Sought: the pressure at which AlBiO3 (cubic perovskite) has a band gap of 1.643 eV, within 0.007 eV. Calculated with PBEsol in ABINIT. No settings other than 0, 2, 4, 6 and 8 GPa are available for runs.

The search starts at 0 GPa, with a result of 1.545 eV. Because the first run, at the end of the range, already came out too low, the search moves to the remaining side and continues with 2 GPa: 1.579 eV. The last two runs, joined by a straight line, put the target at about 5.8 GPa. The run at 6 GPa, nearest available, gives 1.646 eV. This meets the target within the tolerance. The search ends after three runs.